Which of 11 single layers has an ionisation energy of 6.111 eV, within 0.100 eV? To answer this, we calculate the ionisation energy of one candidate after another with r2SCAN+rVV10 in VASP. The geometries were not optimized anew: they had been relaxed beforehand with r2SCAN. We begin from the values of band gap found in earlier calculations, which are given for each candidate in the table.

```json
[
  {"candidate": "CdMoSO6", "band gap (eV)": 3.31},
  {"candidate": "ZnI2", "band gap (eV)": 3.27},
  {"candidate": "ZrHf3Te2Se4S2", "band gap (eV)": 0.42},
  {"candidate": "ZrHfTeSe2S", "band gap (eV)": 0.39},
  {"candidate": "PbBr2", "band gap (eV)": 3.15},
  {"candidate": "TiSnS4", "band gap (eV)": 0.38},
  {"candidate": "Hf2TeSe2S", "band gap (eV)": 0.46},
  {"candidate": "HfSe2", "band gap (eV)": 1.03},
  {"candidate": "CdMoTeO6", "band gap (eV)": 3.58},
  {"candidate": "Ga2InSe2S", "band gap (eV)": 2.24},
  {"candidate": "CdMoSeO6", "band gap (eV)": 3.75}
]
```

The choice is guided by a tendency seen in earlier results for single layers: a larger band gap mostly goes with a higher ionisation energy.

The first calculation, for ZrHf3Te2Se4S2, yields an ionisation energy of 5.322 eV. The value lies below the target, which points to a crystal with a larger band gap. For HfSe2, with 1.03 eV, the result is 5.952 eV. This is too low, so a crystal with a larger band gap is taken next: Ga2InSe2S, with a band gap of 2.24 eV. It gives 6.118 eV. This crystal is therefore the one sought, and the search ends here.